### Screening of films that contain silicon for a chosen work function

Using VASP with PBE, work function is calculated candidate by candidate to find which of 12 films that contain silicon reaches 4.2 eV within 0.1 eV. From earlier calculations, the mean nearest-neighbour distance of every candidate is already known and is given in the following table.

| candidate | crystal structure | film | mean nearest-neighbour distance (Å) |
|---|---|---|---|
| Ti2PdPtSi2(100) | Pmn2_1 | 3.8 Å | 2.5052 |
| CoNiSi4(11-20) | R-3m | 3.8 Å | 2.2991 |
| TiSi(100) | – | 7 Å, Ti at the surface | 2.6346 |
| La2CdSi(010) | Amm2 | 4.5 Å | 2.8755 |
| TiMoSi4(110) | F222 | 8.2 Å | 2.4897 |
| ZrTiSi2(010) | Pmc2_1 | 5.2 Å | 2.5251 |
| HfSi(10-10) | NiAs type | 13.0 Å | 2.6836 |
| NbSiC2(11-20) | R3m | 8.0 Å | 1.9111 |
| TiCoNiSi6(100) | I4mm | 7.3 Å | 2.3513 |
| SrSi(001) | Cmcm | 12.1 Å | 2.8310 |
| CrSi(001) | P2_13 | 4.6 Å | 2.2620 |
| CoRuSi2(100) | P2_1 | 9.2 Å | 2.3166 |

For films that contain silicon, earlier results show that a larger mean nearest-neighbour distance mostly goes with a smaller work function. This trend guides the choice of the next candidate. Starting with ZrTiSi2(010) yields 3.9 eV. A smaller mean nearest-neighbour distance is needed, and TiCoNiSi6(100) (2.3513 Å) is calculated next, returning 4.7 eV. Next comes TiMoSi4(110), whose mean nearest-neighbour distance of 2.4897 Å is closest to the linear estimate of 2.4599 Å. Its result is 4.2 eV. With this, the crystal sought is found after three runs.